For LaLuY2O6 (P3m1), the biaxial strain in the (0001) plane was sought at which the calculated band gap equals 3.85 eV within 0.01 eV. All runs used PBE in Quantum ESPRESSO. Runs are restricted to -2.25, -1.5, -0.75 and 0 %.

At 0 %, the initial value is 3.94 eV.

The first run was made at one end of the available range, and its result was too high. Only settings on one side of it therefore remain, and the next run uses -0.75 %, which gives 3.92 eV.

Moving in the same direction but further, to -1.5 %, yields 3.89 eV.

From a straight line through the two most recent results, the target should be met at roughly -2.50 %. At -2.25 %, the nearest available setting, the result is 3.85 eV.

Since this is within the tolerance, no further runs are needed, and the search is complete after four runs.